## The share of Se replaced by S at which Ge2Sn2TeSe3 (Pm) reaches a chosen density

At which share of Se replaced by S does the density of Ge2Sn2TeSe3 (Pm) reach 5.29 g/cm³, within 0.04 g/cm³? Calculations with rev-vdW-DF2 in VASP answer this. Runs are possible at 0, 33.3, 66.7 and 100 % and at no other setting.

Starting at 33.3 %, we obtain 5.57 g/cm³. The value lies above the target, but from one run we cannot tell which way to move. A run at 0 % gives 5.81 g/cm³. A linear estimate based on the last two runs gives about 72 %. Running at the nearest setting, 66.7 %, yields 5.29 g/cm³. So 66.7 % is the setting we were looking for: it gives 5.29 g/cm³, which meets the target, and it took three runs to get there.